Target: a product of resistivity and mean free path of 8.73 ×10⁻¹⁶ Ω m² for Cu3Pt (Cu3Au type), within 0.02 ×10⁻¹⁶ Ω m². Setting: pressure. Method: PBEsol in VASP 6.6.1. Calculations are available only at 0, 3, 6, 9 and 12 GPa.

We start at 6 GPa. This gives 8.58 ×10⁻¹⁶ Ω m².

Too low so far. With one run, the way is unclear. We test 3 GPa, which gives 8.65 ×10⁻¹⁶ Ω m².

A straight line through the last two points meets the target near -0.4 GPa. We take 0 GPa, the nearest setting, which gives 8.74 ×10⁻¹⁶ Ω m².

The run at 0 GPa gives 8.74 ×10⁻¹⁶ Ω m² and meets the target.